### Finding the biaxial strain in its plane that gives W3Se5S (single layer) the band gap we want

The question was at which biaxial strain in its plane the band gap of W3Se5S (single layer) reaches 1.667 eV, within 0.001 eV. I answered it with PBEsol calculations in GPAW. The setup allows runs at 0, +0.5, +1 and +2 %, but not at any other setting.

The first run, at 0 %, gave 1.670 eV. After the first result came back too high at an end of the range, the search could only go one way. +1 % was next in line and returned 1.603 eV. The results at 0 % and +1 % bracket the target, so +0.5 % came next. That gave 1.667 eV. Since that falls inside the tolerance, no further runs were needed. In total it took three runs.